# Finding the strain along [1-100] under uniaxial stress that gives SnSb2Te4 (R-3m) the wanted volume per atom

Problem: at which strain along [1-100] under uniaxial stress does the volume per atom of SnSb2Te4 (R-3m) reach 32.83 Å³, to within 0.02 Å³? We answer this with r2SCAN+rVV10 calculations in VASP. Keep in mind that calculations are available only at -1.5, -0.75, 0, +0.75 and +1.5 %, so the answer has to be one of these settings.

We start at 0 % and obtain 32.67 Å³.

So far the result is too low. Recall that stretching a crystal usually gives it more volume. Following that, we try +0.75 % next and obtain 32.76 Å³.

From the last two runs, a linear estimate gives roughly +1.33 %. The closest available choice is +1.5 %, where we find 32.84 Å³.

The result lies within the tolerance, and we are done.